Ti2N (I4_1/amd): choosing the biaxial strain in the (100) plane to reach a target mean nearest-neighbour distance

Using PBEsol in the unnamed plane-wave code, we look for the biaxial strain in the (100) plane at which the mean nearest-neighbour distance of Ti2N (I4_1/amd) equals 2.011 Å to within 0.002 Å. For this question the available settings are -3, -2, -1 and 0 %. Intermediate values cannot be run.

Our starting point is 0 %, which gives 2.030 Å.

The result so far is too high, and stretching a crystal usually moves its atoms apart. On that basis the search continues with −2 %, which returns 2.010 Å.

This meets the target of 2.011 Å within the tolerance, so no further runs are needed.

An interpolation between the runs suggests that exactly 2.011 Å lies at about −1.90 %.